**Search over biaxial strain in the (100) plane for a wanted volume per atom in ZnCdSeS (Pmm2)**

Search over biaxial strain in the (100) plane for ZnCdSeS (Pmm2), target volume per atom 24.1 Å³ within 0.1 Å³, using PBEsol in VASP. Only 0, +0.75, +1.5 and +2.25 % are available as settings.

At +0.75 % the result is 23.7 Å³.

Value too low. Because stretching a crystal usually gives it more volume, the search moves to +2.25 %. Result: 24.1 Å³. That meets the target of 24.1 Å³ within tolerance after two runs. Search complete.